Using GPAW with LDA, we search for the pressure at which the volume per atom of Au3Sn (P-6m2) comes to 18.5 Å³ within 0.1 Å³. We can run calculations at 0, 2.5, 5, 7.5 and 10 GPa, and at no other settings.

Our first run is at 7.5 GPa and gives 17.6 Å³. So far the value is too low. Since pressure lowers the volume per atom, the next run moves to the side that this points to, with 5 GPa, and gives 17.9 Å³.

From a linear estimate based on the last two runs, the target lies at about 0.0 GPa. Running at 0 GPa, the nearest available setting, yields 18.5 Å³. This meets the tolerance, and the search ends here, having taken three runs in total.